### Locating a target bulk modulus among crystals of space group Imma

The search is for a crystal among 8 crystals of space group Imma whose bulk modulus is 197.9 GPa, within 6.0 GPa. Candidates are calculated one at a time with PBEsol in the unnamed plane-wave code.

From earlier calculations, the volumes per atom of the candidates are as follows.

```
candidate  volume per atom (Å³)
PtSnSe4                  25.006
PtSnS4                   21.922
ZnAlInO4                 11.072
Ge2SnN4                  11.044
PtSnTe4                  30.334
Ca3GeO                   20.401
LaLuZr2O7                13.342
TiAlCu                   14.203
```

Previous results for crystals of space group Imma show volume per atom and bulk modulus mostly moving in opposite directions, those with a larger volume per atom having a lower bulk modulus. This guides the selection.

First, PtSnS4 is calculated. Its bulk modulus comes out as 45.0 GPa.

The result is too low. The next candidate therefore has a smaller volume per atom: Ge2SnN4, at 11.044 Å³, which gives 205.8 GPa.

By a linear estimate, a volume per atom of about 11.578 Å³ should meet the target. Among the remaining crystals, ZnAlInO4 lies nearest with 11.072 Å³. Its result is 166.8 GPa.

Taken together, the results and the rule that guided the search place the wanted crystal at a volume per atom between 11.044 Å³ and 11.072 Å³. None of the candidates not yet computed falls in this interval, so the search ends without a match. The closest result is that of Ge2SnN4, at 205.8 GPa.